The question is which biaxial strain in the (001) plane brings the maximum atomic spin moment of MnAlRu2 (Heusler) to 2.77 μB within 0.01 μB. It is answered by runs with r2SCAN+rVV10 in VASP 6.6.1. The crystal structures used here were relaxed beforehand with PBEsol. Results can be obtained at -3, -2, -1 and 0 % only.

At -1 %, the first calculation gives 2.83 μB. This is above the target. To learn which way to go, a second run is made at -3 %. It gives 2.77 μB. This matches the target of 2.77 μB within the tolerance. The search stops here.